At which pressure does the density of Li4MgZnSiGeO8 (Pm) reach 3.384 g/cm³, within 0.010 g/cm³? Calculations with PET-OMat-S in UPET 0.3.1 answer this. The choice of setting is limited to 0, 1.5, 3, 4.5 and 6 GPa.

We begin at 0 GPa and get 3.325 g/cm³.
The current value is too low. Physics tells us that pressure raises the density. This points to 3 GPa, which gives 3.436 g/cm³.
A straight line through the last two runs reaches the target at about 1.6 GPa. The nearest available setting is 1.5 GPa. It gives 3.382 g/cm³.
This meets the target 3.384 g/cm³. No further runs are needed.